**Which biaxial strain in the (10-10) plane gives AlBN2 (P3m1) the density we want?**

For AlBN2 (P3m1), the aim is a density of 3.379 g/cm³, within 0.010 g/cm³. The question is what biaxial strain in the (10-10) plane gets there, and PBEsol calculations in Quantum ESPRESSO 7.5 answer it. The search is confined to -2.4, -1.2, 0, +1.2 and +2.4 %, as these are the only settings at which runs can be made.

To begin with, a calculation at +2.4 % yields 3.214 g/cm³. The result so far is too low, and physics points the way: stretching a crystal usually lowers its density. Moving accordingly to 0 % gives 3.324 g/cm³.

A linear estimate puts the target at about −1.2 %. With −1.2 % as the closest available setting, the calculation returns 3.375 g/cm³. Close enough: the search is complete.